The target here is a mean nearest-neighbour distance of 2.5214 Å for HfTi3Si3Ge (Pm), accepted within 0.0007 Å. Runs at different values of the biaxial strain in the (010) plane are calculated with PBEsol in GPAW 26.7.0 until one meets it. Only the settings -1.6, -0.8, 0, +0.8 and +1.6 % can be computed.

The starting point is -0.8 %, and the result there is 2.5137 Å. Because stretching a crystal usually moves its atoms apart, and the value so far is too low, the workflow moves to +0.8 %. This run gives 2.5229 Å. With the target between the values found at -0.8 % and +0.8 %, the search continues at 0 %, in between. The result is 2.5195 Å. Since 0 % and +0.8 % are neighbours among the available settings and their results bracket 2.5214 Å without either being within the tolerance, no setting satisfies the search. The best available is +0.8 %, at 2.5229 Å. Linear interpolation gives about +0.45 % for the target.